For BaSn2PbO6 (Amm2), the biaxial strain in the (001) plane is sought that brings the density to 7.656 g/cm³, within 0.020 g/cm³, using SevenNet-l3i5 calculations in SevenNet 0.13.0. Only the settings 0, +1, +2 and +3 % can be computed.

The first run, at 0 %, gives 7.758 g/cm³.

The current value is too high, and stretching a crystal usually lowers its density. This points to +2 % as the next setting. It gives 7.550 g/cm³.

The linear estimate from the last two runs is about +1.0 %. The closest setting available is +1 %, which gives 7.653 g/cm³.

The target is reached at +1 % with 7.653 g/cm³, after three runs in total.